### Matching a target density in ZrTa4C5 (R-3m) by varying the biaxial strain in the (0001) plane

The density of ZrTa4C5 (R-3m) is to be brought to 12.65 g/cm³, within 0.02 g/cm³. The required biaxial strain in the (0001) plane is found by runs with SevenNet-l3i5, done in SevenNet. Only the settings -3, -2, -1 and 0 % are available for runs.

The first run is made at 0 %. It gives 12.53 g/cm³.
-1 % is chosen next. The reason is that the current value is too low and stretching a crystal usually lowers its density. The run at -1 % gives 12.66 g/cm³.
The result is close enough to 12.65 g/cm³, and the search is complete.
Interpolated between runs, the exact value 12.65 g/cm³ would lie at about -0.92 %.